### Which of the crystals of space group Cmm2 reaches a wanted volume per atom

Using MACE-MPA-0 in MACE 0.3.16, I calculate the volume per atom of 12 crystals of space group Cmm2 one at a time until one gives 26.52 Å³ within 0.60 Å³.

For all candidates, the mean atomic mass is known in advance:

| candidate | mean atomic mass (u) |
|---|---|
| CdHg3Te2S2 | 129.19 |
| Hf2NbSiO8 | 50.50 |
| Al2In2Sb3N | 82.86 |
| Ti2NbVO8 | 30.63 |
| Zr2GeSnO8 | 41.81 |
| Hf2TiNbS8 | 62.85 |
| Ti2GeSnO8 | 34.59 |
| MgZn3Se2S2 | 55.31 |
| Hf2GeSnO8 | 56.36 |
| Hf2NbVO8 | 52.40 |
| WGe2PbO8 | 55.36 |
| Li4Mg2SiSn | 27.90 |

I chose candidates with this in mind: among crystals of space group Cmm2, earlier results show that the volume per atom is mostly larger where the mean atomic mass is higher. I start with Zr2GeSnO8, whose volume per atom comes out at 12.22 Å³. That is too low, so I take a crystal with a higher mean atomic mass next: Al2In2Sb3N, with 82.86 u. It gives 26.36 Å³. This crystal meets the target of 26.52 Å³, which ends the search.